The search determines the strain along [001] under uniaxial stress at which the density of LiLu2Pt (Heusler) reaches 11.66 g/cm³ to within 0.01 g/cm³, using PBEsol calculations in VASP. Results are available solely for -0.8, 0, +0.8 and +1.6 %.

Initially, at 0 %, the value is 11.69 g/cm³. The result is too high, and because stretching a crystal usually lowers its density, the correction points toward +1.6 %. The run there gives 11.62 g/cm³. A straight line through the last two runs reaches the target at about +0.69 %, and the nearest available setting, +0.8 %, gives 11.66 g/cm³. The result matches the target of 11.66 g/cm³ within the tolerance, so the search ends after three runs.

The runs described above are listed below in the order performed.

\begin{tabular}{lr}
\hline
strain (\%) & density (g/cm³) \\
\hline
0 & 11.69 \\
1.6 & 11.62 \\
0.8 & 11.66 \\
\hline
\end{tabular}